The question addressed here is the share of Sr replaced by Ca needed for the lattice parameter a of Sr2ScRuO6 (R-3) to reach 5.6785 Å within 0.0050 Å. It is answered by SevenNet-l3i5 calculations run in SevenNet. Calculations are available only at 0, 25, 50, 75 and 100 %.

Beginning at 100 %, the calculation returns 5.6276 Å.

A value that is too low at the extreme setting of the range leaves only one direction open. The search continued with 50 % and obtained 5.6770 Å. The value falls within the tolerance, which ends the search after two runs.